For Be2C (antifluorite), we seek the biaxial strain in the (001) plane at which the volume per atom comes to 6.37 Å³ within 0.04 Å³, using PBEsol calculations in GPAW. Calculations are available only at -3, -1.5, 0, +1.5 and +3 %, so the answer must be chosen from these settings.

In the first run, at +1.5 %, the value obtained is 6.97 Å³. Because stretching a crystal usually gives it more volume, a value that is too high calls for a move to 0 %. That setting gives 6.78 Å³. A linear estimate places the target at about −3.2 %. At −3 %, the nearest available setting, the result is 6.39 Å³. With this result inside the tolerance, the search stops.

The table that follows gives each run in turn, from first to last.

```
strain (%)	volume per atom (Å³)
1.5	6.97
0	6.78
-3	6.39
```